Task: find the biaxial strain in the (111) plane at which the volume per atom of SrO (rock salt) reaches 16.50 Å³, within 0.02 Å³. Calculations with PBEsol+D3 in SIESTA. Runs are available only at -1, -0.5, 0, +0.5 and +1 %.

Start at +0.5 %. Result: 16.71 Å³.

0 % was chosen next because stretching a crystal usually gives it more volume and the value so far is too high. It gives 16.60 Å³.

Estimate by straight line: −0.45 %. Next run at −0.5 %: 16.49 Å³.

The result is close enough to 16.50 Å³. Search ends.